The biaxial strain in the (001) plane at which Ti2Pd (I4/mmm) reaches a chosen density

This section determines the biaxial strain in the (001) plane for which Ti2Pd (I4/mmm) attains a density of 6.956 g/cm³, to within 0.007 g/cm³, using MACE-MPA-0 calculations in MACE. It should be kept in mind that the runs are restricted to the settings -1.5, -0.75, 0, +0.75 and +1.5 %.

As a starting point, a run at -1.5 % yields 7.063 g/cm³.

So far the value is too high. Since stretching a crystal usually lowers its density, the next setting should lie on the side that corrects this, and -0.75 % was chosen. It gave 7.032 g/cm³.

Drawing a straight line through the last two runs places the target near +1.09 %. The closest setting that can be used is +0.75 %, and there the result is 6.957 g/cm³.

This is close enough to the target to end the search, which took three runs in total.